The aim here is to find the pressure at which Sr3HfTi2O9 (P4/mmm) has a density of 6.31 g/cm³, to within 0.02 g/cm³, using SevenNet-0 in SevenNet. Runs are only possible at the following settings: 0, 4, 8, 12 and 16 GPa.

The first run, at 12 GPa, gives 6.20 g/cm³.

So far the value is too low. Since pressure raises the density, the next run moves to the side that this points to, with 16 GPa, and gives 6.31 g/cm³. Since this lies within the tolerance, no further runs are needed.